Out of 10 crystals of space group Amm2, the goal is one with a transverse speed of sound of 5.724 km/s, within 0.100 km/s. Candidates are calculated one after another with PET-OMat-S in UPET.

The table below gives the known mean atomic mass of each candidate.

| candidate | mean atomic mass (u) |
|---|---|
| Ga4SbAs3 | 78.2 |
| Hf2Ni8AsP3 | 71.0 |
| Hf2Co4Si3Ge | 75.0 |
| TiNb2CN2 | 45.6 |
| Al2Ga2AsP3 | 45.2 |
| Zn3GaNi3Pb | 81.1 |
| AlB3P4 | 22.9 |
| In4SbAs3 | 100.7 |
| Al4SbAs3 | 56.8 |
| Ni3Ru7 | 88.4 |

A rule of thumb from earlier work on crystals of space group Amm2: where the mean atomic mass is higher, the transverse speed of sound is mostly lower. This guides the choice here.

1. For TiNb2CN2, the first one tried, the transverse speed of sound is 4.886 km/s.
2. The result is below the target, so I moved to a crystal with a lower mean atomic mass, namely AlB3P4 (22.9 u). That gives 5.727 km/s.

So this crystal is the one, found after two runs.